# Adjusting biaxial strain in the (0001) plane to reach a set mean nearest-neighbour distance for SiC (P3m1)

Aim: find the biaxial strain in the (0001) plane at which SiC (P3m1) has a mean nearest-neighbour distance of 1.8870 Å, within 0.0010 Å. Calculations with r2SCAN in the unnamed code. Only the following settings are open for runs: -0.5, 0, +0.5 and +1 %.

Run 1, at 0 %, gives 1.8849 Å. Current value: too low. Since stretching a crystal usually moves its atoms apart, the next setting is +1 %. Result: 1.8922 Å. A linear estimate gives about +0.29 %. Run at +0.5 %, nearest possible: 1.8903 Å. Between 0 % and +0.5 % there is no further setting, and the target 1.8870 Å lies between their results without either being within tolerance. Nearest result: 1.8849 Å, from 0 %. Estimated crossing by straight line: about +0.19 %.